Among crystals that contain lutetium: which crystal has the formation energy we need

Which of 16 crystals that contain lutetium has a formation energy of −0.73 eV/atom, within 0.10 eV/atom? We calculate the formation energy with MACE-MPA-0 in MACE, one candidate at a time. We already know the mean nearest-neighbour distance of each candidate from earlier calculations:

| candidate | mean nearest-neighbour distance (Å) |
|---|---|
| LaLu4Y3O12 (Pm) | 2.21 |
| Lu2ScAlO6 (I4/m) | 1.98 |
| LuTiSO2 (P4/mmm) | 2.18 |
| NaLuSeS (I4_1md) | 2.72 |
| NaLuZr2O6 (Fm-3m) | 2.24 |
| LiLuO2 (I4_1/amd) | 2.20 |
| La5LuO9 (R3) | 2.35 |
| LuYO3 (I4/mcm) | 2.19 |
| Lu2YAlO6 (I4/m) | 2.00 |
| LuYHg6 (R-3m) | 3.09 |
| LuCo4B (P6/mmm) | 2.24 |
| LuGaAg2O4 (P-1) | 2.07 |
| LuScSiGeO7 (P1) | 1.78 |
| LuBi (rock salt) | 3.10 |
| CsLuCdTe3 (Cmcm) | 3.05 |
| Lu2CuS4 (I4/mmm) | 2.40 |

Among crystals that contain lutetium, a larger mean nearest-neighbour distance mostly goes with a higher formation energy, according to earlier results. That helps us pick the next candidate. We start with LiLuO2. The result is −3.18 eV/atom. Too low. The next candidate should have a larger mean nearest-neighbour distance. We choose CsLuCdTe3, whose mean nearest-neighbour distance is 3.05 Å, and get −1.08 eV/atom. We are below the target. So we look for a larger mean nearest-neighbour distance. LuBi, at 3.10 Å, gives −0.74 eV/atom. It meets the target within the tolerance. We have found our crystal.